At which strain along [010] under uniaxial stress does WMo2Si6 (C222) have a volume per atom of 13.19 Å³, to within 0.01 Å³? Calculations with PBEsol in GPAW 26.7.0 are used to answer this. We can run the calculations at -1.6, -0.8, 0, +0.8 and +1.6 %, and at no other settings.

Starting at +1.6 %, the calculation gives 13.43 Å³. The value so far is too high. Because stretching a crystal usually gives it more volume, the next run uses 0 %, which gives 13.30 Å³. Following a linear estimate from the last two results, the target lies near -1.35 %, so the next run is at -1.6 %. It gives 13.16 Å³. With the target between the values at -1.6 % and 0 %, a run at -0.8 % follows, giving 13.23 Å³. No available setting gives a result within the tolerance. The target 13.19 Å³ falls between the results for -1.6 % and -0.8 %, two neighbours, and -1.6 % comes closest at 13.16 Å³. Interpolating in a straight line gives about -1.26 %.